# Selecting crystals that contain manganese by maximum atomic spin moment

Calculations with PBEsol in VASP, done one candidate at a time, are used to find which of 16 crystals that contain manganese has a maximum atomic spin moment of 2.6 μB within 0.1 μB. The table lists the volume per atom for each candidate, known from earlier calculations.

```
candidate           volume per atom (Å³)
Mn2Zn2N (Cmmm)                     11.19
K2MnF4 (I4/mmm)                    16.20
MnAg2GeS4 (I-42m)                  18.27
LiMn2O4 (spinel)                    9.33
Na2MnO2 (P-3m1)                    14.24
MnCoO2 (P-3m1)                      8.71
Mn2PdPt (C2/m)                     14.44
MnSbS2Br (C2/m)                    21.96
BaMn2Sn2 (I4/mmm)                  24.40
MgMnGe (P4/nmm)                    15.73
MnFe3Co2 (P4/mmm)                  10.87
MnNiBi2O6 (R3)                     11.46
DyMn2Si2 (I4/mmm)                  15.07
Mn3Ga2Co3N2 (Pmmm)                 10.17
MnAg2N2 (P-3m1)                    11.52
Mn3Co3Pd (R3)                      10.80
```

The choice is guided by earlier results for crystals that contain manganese: those with a larger volume per atom mostly have a larger maximum atomic spin moment.

K2MnF4 comes first. Its maximum atomic spin moment is 4.5 μB. Too high a value calls for a smaller volume per atom. The candidate LiMn2O4, with 9.33 Å³, is calculated next and gives 2.4 μB. On a straight line through the previous two results, the target falls at a volume per atom of about 9.98 Å³. Next is Mn3Ga2Co3N2 (10.17 Å³), giving 1.2 μB. The result for Mn3Ga2Co3N2 moved away from the target, against the rule of thumb, so the volume per atom is not all that counts. With the result too low, DyMn2Si2 is chosen for its larger volume per atom of 15.07 Å³. It returns 4.7 μB. Linear estimate: a volume per atom near 12.13 Å³. The closest remaining candidate is MnAg2N2, at 11.52 Å³, with a result of 2.5 μB. The search ends here, since this crystal meets the target of 2.6 μB.